Which strain along [001] under uniaxial stress gives ZrNbPb2O6 (P4/mmm) a volume per atom of 13.95 Å³, to a tolerance of 0.01 Å³? Runs with PBEsol in SIESTA 5.4.2 settle the question. Results can be obtained at 0, +1, +2 and +3 % and at no other setting.

The search begins at +1 %, which gives 13.79 Å³.

The value so far is too low. Since stretching a crystal usually gives it more volume, the next setting is +2 %, which gives 13.87 Å³.

Drawing a straight line through the two latest results gives roughly +3.0 %. The run is made at +3 %, the nearest available, and returns 13.95 Å³.

The result meets the target within the tolerance, and the search stops here, after three runs.

All runs are summarised in the table below, in chronological order.

```json
[
  {"strain (%)": 1, "volume per atom (Å³)": 13.79},
  {"strain (%)": 2, "volume per atom (Å³)": 13.87},
  {"strain (%)": 3, "volume per atom (Å³)": 13.95}
]
```